To establish the biaxial strain in the (110) plane that gives BeO (zinc blende) an energy of the first bright exciton of 8.371 eV, within 0.030 eV, a series of HSE06+BSE calculations is run in VASP. The underlying structures are those obtained from an earlier relaxation with r2SCAN. Calculations are available only at -1, 0, +1 and +2 %.

The first run, at 0 %, gives 8.823 eV.

This is above the target. As a single run does not show which direction to take, a second run is made at +1 %. It gives 8.602 eV.

A straight line through the last two runs reaches the target at about +2.0 %. The nearest available setting lies at +2 %, where the result is 8.378 eV.

This lies within the tolerance, and no further runs are required.